A worked search: ionisation energy across films that contain magnesium

In this example we search 10 films that contain magnesium for one with an ionisation energy of 7.02 eV, within 0.10 eV. Each candidate's ionisation energy is calculated in turn with HSEsol in VASP. A separate method, PBEsol, was used to relax the crystal structures before these calculations were run. Earlier calculations provide the following values of the band gap for the candidates.

```
candidate        crystal structure                     film  band gap (eV)
Mg3P2(11-20)                 P-3m1                    6.2 Å            1.3
Mg2Si2SeO5(100)                  –  12 Å, Se at the surface            1.8
MgZn2S3(11-20)                 R3m                    7.7 Å            4.0
MgGeO3(0001)                   R-3                   18.3 Å            5.5
MgHfTiO5(100)                 C2/m                   10.0 Å            4.2
MgHgTeSe(11-20)               P3m1                    8.9 Å            2.0
MgFeF4(100)                   Cmmm                   10.0 Å            2.2
MgZnTe2(11-20)                 R3m                    8.8 Å            2.9
Mg4Sb2O(001)                I4/mmm                   21.6 Å            0.3
MgZn3O4(11-20)                 R3m                    8.1 Å            3.2
```

In earlier results for films that contain magnesium, the band gap and the ionisation energy mostly rise together, with a larger band gap going with a higher ionisation energy. This tells us which candidate to pick.

Our first calculation is for MgHgTeSe(11-20), and it gives 6.28 eV. Too low. Following the rule of thumb, we move to a larger band gap and try MgZnTe2(11-20) (2.9 eV), which gives 6.11 eV. The result for MgZnTe2(11-20) has moved away from the target, against the rule of thumb, so band gap is not all that counts. We carry on with the search. Since the value is too low, we look for a larger band gap. MgZn2S3(11-20) has 4.0 eV, and its result is 7.00 eV. That falls within the tolerance, so the search among the crystals is complete.